PBE calculations in CP2K 2026.2 are used to find the biaxial strain in the (0001) plane that gives WMoS4 (P-6m2) a minimum direct gap of 1.441 eV. A result within 0.008 eV counts as a match. All calculations start from structures that had been relaxed with PBE+D3(BJ). The settings that can be computed are 0, +0.5, +1 and +1.5 %.

The first run, at 0 %, gives 1.553 eV. The first run sat at the edge of the available settings. It came out too high. Settings on only one side are left to try. The run with +1 % gives 1.441 eV. The search ends here, after two runs. The result is within the tolerance.